Finding the share of Ti replaced by Hf at which TiB2 (P6/mmm) reaches a target shear modulus

At which share of Ti replaced by Hf does the shear modulus of TiB2 (P6/mmm) come to 261.8 GPa, within 0.7 GPa? This is determined with PBEsol in VASP 6.6.1. Computations were restricted to 0, 25, 50, 75 and 100 %.

Starting at 75 %, the result is 257.0 GPa. Too low, but with one run the direction is unknown. A second run at 25 % gives 262.2 GPa. The target of 261.8 GPa is thus met within tolerance, after two runs.